Which pressure gives AlB3N4 (Amm2) a lattice parameter c of 9.4224 Å, within 0.0008 Å? Calculations with rVV10 in the unnamed code settle this. Only 0, 0.5, 1, 1.5 and 2 GPa are available as settings for the runs.

At 0 GPa, the first calculation yields 9.4265 Å. With the value too high, we turn to 1 GPa, because pressure usually shortens the lattice parameters. This run gives 9.4180 Å. A straight line through the last two runs reaches the target at about 0.48 GPa. The nearest available setting is 0.5 GPa, which gives 9.4222 Å. The result falls within the tolerance, and we stop after three runs.